We sought the share of Sr replaced by Ba at which the maximum zone-centre vibration frequency of Sr2BrN (R-3m) reached 381.16 cm⁻¹ to within 3.00 cm⁻¹, using PET-OMAD-S calculations in UPET. Only the settings 0, 25, 50, 75 and 100 % were accessible to the calculations.

Starting at 50 %, we obtained 367.45 cm⁻¹. As the value was too low and the direction unclear, we made a second run at 75 %. The result was 353.51 cm⁻¹.

From a straight line through the last two points, the target lay at about 25 %. The run at 25 %, the nearest setting, gave 380.68 cm⁻¹. This met the target of 381.16 cm⁻¹ within the tolerance after three runs in total.